Which of the crystals that contain nickel had the wanted density

Which of 11 crystals that contain nickel had a density of 7.5 g/cm³, within 0.1 g/cm³? The density was calculated for one candidate at a time with PET-OMat-S in UPET. Each candidate's mean atomic mass was already available and is listed below.

```
candidate    structure  mean atomic mass (u)
Ni2PtSi4          R-3m                    61
Cr2NiS4         spinel                    42
Al4Co4NiRu      P4/mmm                    50
CoNiCu4Ag2          Pm                    73
FeCoNi9Pt         P3m1                    70
Ti3Al6Ni2W        P2/m                    51
Fe3Co2Ni3           Pm                    58
Ti2NiCu         P4/mmm                    54
FeNiGe2         P6/mmm                    65
ErYNi2Sb2        P-4m2                   103
CoNiCuAgSn4         Pm                    95
```

The choice of candidates drew on a pattern seen earlier in crystals that contain nickel: where the mean atomic mass was higher, the density was mostly higher as well.

Ni2PtSi4 was calculated first. Its density came to 7.3 g/cm³. That was too low, so the next candidate had a higher mean atomic mass: FeNiGe2, with 65 u. It gave 7.5 g/cm³. The match was close enough to 7.5 g/cm³, and the search among the crystals ended with this one.